## Finding a crystal with a chosen mean nearest-neighbour distance among crystals of three elements

I look for a mean nearest-neighbour distance of 2.214 Å, within 0.020 Å, among 9 crystals of three elements. Each candidate is calculated separately with SevenNet-0 in SevenNet 0.13.0.

I already have the mean atomic mass for each candidate. It is listed here:

```
candidate          mean atomic mass (u)
TaAgPt3 (Cm)                     174.81
Ta3NbO8 (P2/m)                    63.65
Ni6Si2B (P-62m)                   46.57
MnCd2Rh (Heusler)                 95.67
Al2Ga3As5 (R3m)                   63.77
MgCu4Sn (F-43m)                   66.20
Sr3PbO4 (Pm-3m)                   66.76
Mn2Co3Ni3 (P4mm)                  57.84
K2CdH4 (I4/mmm)                   27.81
```

Earlier results for crystals of three elements show that those with a higher mean atomic mass mostly have a larger mean nearest-neighbour distance. I use this to choose candidates.

I begin with TaAgPt3 and get a mean nearest-neighbour distance of 2.754 Å. Too high. Moving to a lower mean atomic mass, the next choice is MnCd2Rh (95.67 u), which yields 2.824 Å. The result for MnCd2Rh moved away from the target, against the rule of thumb. So the mean atomic mass is not all that counts. I continue. With the value too high, the next candidate is K2CdH4, with a lower mean atomic mass (27.81 u). It yields 2.202 Å. That is the crystal sought. I needed three runs to find it.